Calculations with r2SCAN in the unnamed plane-wave code are used to search 12 crystals that contain hydrogen for one with an effective hole mass of 1.42 mₑ, within 0.08 mₑ. Only one candidate is calculated at a time.

The following values of the minimum direct gap are available from earlier calculations.

```
candidate,minimum direct gap (eV)
NaH (rock salt),5.3
LiH2N (I-4),4.1
K2Na2H4SeS3 (Cm),3.5
KLuCdH6 (P3m1),1.9
MoSiH2O6 (R-3),1.9
KCaLuH6 (P-6m2),2.5
PbP2H5CI3 (Amm2),1.7
Ba2H3NO6 (P-62m),3.2
LaHS (P4/nmm),0.4
RbHO (Cmcm),3.9
LiTa2HO6 (R3),4.2
Li4HN (I4_1/a),2.9
```

For crystals that contain hydrogen, earlier results indicate that the effective hole mass is mostly larger where the minimum direct gap is larger. This trend is used in choosing the next candidate.

RbHO is calculated first. The result is 2.03 mₑ. As the result is too high, Ba2H3NO6 is taken next, its minimum direct gap of 3.2 eV being smaller. The calculation gives 1.41 mₑ. This crystal meets the target within the tolerance, and no further candidates are examined after two runs.